## The maximum zone-centre phonon frequency without LO shift of crystals with the rock-salt structure and the search for a target value

Which of 11 crystals with the rock-salt structure has a maximum zone-centre phonon frequency without LO shift of 110 cm⁻¹, within 20 cm⁻¹? To answer this, candidates are calculated one after another with PBE in VASP 6.6.1.

For each candidate, the volume per atom was already available from earlier calculations:

```
candidate	volume per atom (Å³)
ZrSi	19.65
NaH	14.08
ZrS	17.86
LaO	17.17
ScN	11.53
CuO	9.57
ZrN	12.13
MnS	16.55
AgCl	22.02
AsTe	26.13
RbCl	37.59
```

Among crystals with the rock-salt structure, a larger volume per atom has mostly come with a lower maximum zone-centre phonon frequency without LO shift in earlier results. The search used this to decide which candidate to try.

1. The first calculation, for MnS, gives 224 cm⁻¹.
2. The value lies above the target. The next candidate, AgCl, has a larger volume per atom of 22.02 Å³ and gives 93 cm⁻¹.

This crystal meets the target within the tolerance, which ended the search after two runs.